The task is to find the biaxial strain in the (0001) plane that gives HfZnCdGeO6 (R3) a band gap of 4.15 eV within 0.01 eV. Each run is an mBJ calculation in VASP 6.6.1. These runs start from structures that had already been relaxed with PBE. The set of possible settings is fixed: 0, +0.75, +1.5 and +2.25 %.

The first run, at 0 %, gives 4.29 eV.

The first result, taken at the outermost setting, exceeded the target. The search can only move one way from there, so +1.5 % followed, giving 4.15 eV.

That meets the target within the tolerance, and the search ends there.